# The pressure that gives Al2Ga3Sb2As3 (I-4m2) a chosen band gap

The target is a band gap of 0.280 eV for Al2Ga3Sb2As3 (I-4m2), within 0.010 eV. The setting to vary is pressure. Each run uses PBE in VASP 6.6.1. The settings at which a calculation may be performed are restricted to 0, 1.5, 3 and 6 GPa.

Start at 0 GPa. The result is 0.180 eV. The first value was too low. It came from a setting at the end of the range. Every other setting lies on the same side. We try 3 GPa and get 0.369 eV. A linear estimate puts the target near 1.6 GPa. The nearest setting available is 1.5 GPa. There the result is 0.287 eV. This is within the tolerance. The search ends here.